# Biaxial strain in the (0001) plane required for a given density of Si3Ge5 (P3m1)

Calculations with Tersoff in LAMMPS 22 Jul 2025 are used to find the biaxial strain in the (0001) plane that gives Si3Ge5 (P3m1) a density of 4.135 g/cm³, with a tolerance of 0.010 g/cm³. Runs are available at -1.2, 0, +1.2 and +2.4 % and at no intermediate or further settings.

The first run, at 0 %, gives 4.299 g/cm³. Because stretching a crystal usually lowers its density, a value that is too high indicates which side to search. The next setting was +1.2 %, and the result was 4.219 g/cm³.

From the last two runs, a linear estimate gives roughly +2.5 %. The next run is therefore at +2.4 %, the nearest possible setting, and gives 4.140 g/cm³. This meets the target within the tolerance. The search stops here, with three runs made in total.